Searching over the strain along [100] under uniaxial stress for a target volume per atom in ScAlO3 (Cm)

The task is to find the strain along [100] under uniaxial stress at which ScAlO3 (Cm) has a volume per atom of 10.94 Å³, within 0.01 Å³. The calculations are carried out with SevenNet-l3i5 in SevenNet. Calculations can only be run at the following settings: -2.4, -1.6, -0.8 and 0 %.

A first run at 0 % yields 11.05 Å³. Our value is too high. It is known that stretching a crystal usually gives it more volume, so the search continues with −0.8 %. This gives 11.01 Å³. A linear estimate from the last two runs puts the target at about −2.20 %. The nearest setting we can use is −2.4 %, giving 10.94 Å³. This result is close enough to the target, so no further runs are needed.